At which biaxial strain in its plane does the film height of Si3C5 (single layer) come to 3.248 Å, within 0.005 Å? We answer this with r2SCAN calculations in GPAW. Runs are available at -1.6, -0.8, 0, +0.8 and +1.6 % and at no other setting.

The first run, at 0 %, gives 3.193 Å.

The first value falls below the target, and a single run leaves the direction open. A run at +0.8 % gives 3.170 Å.

The linear estimate from the last two runs points to about -1.91 %, so we run at -1.6 %, the closest available setting. It yields 3.251 Å.

That meets the target of 3.248 Å within the tolerance, and the search stops after three runs.